Using GPAW with PBEsol, we locate the share of O replaced by N at which TiGe3O8 (C2/m) reaches a lattice parameter b of 5.868 Å to within 0.002 Å. The available settings are limited to 0, 4.17, 6.25 and 12.5 %.

Our starting point is 6.25 %, with a result of 5.852 Å. This is too low, and a single run does not show which way to go, so we add a run at 0 %. It gives 5.834 Å. The last two runs define a straight line that meets the target at about 11.8 %. We therefore calculate at 12.5 %, the nearest option, which gives 5.869 Å. This satisfies the tolerance, and the search concludes.